At which strain along [110] under uniaxial stress does the density of SrC2 (I4/mmm) come to 3.229 g/cm³, within 0.007 g/cm³? This is answered with calculations in GPAW 26.7.0, using PBE. We can run calculations at the following settings only: -3, -1.5, 0, +1.5 and +3 %.

The search starts at 0 %. The result is 3.212 g/cm³. The current value is too low. From physics, stretching a crystal usually lowers its density. The search therefore moves to -1.5 %. This run gives 3.248 g/cm³. Settings -1.5 % and 0 % sit next to each other in the range. Their results bracket the target of 3.229 g/cm³. Yet both are outside the tolerance. We report 0 % as the closest, with 3.212 g/cm³. A linear estimate between them gives about -0.7 %.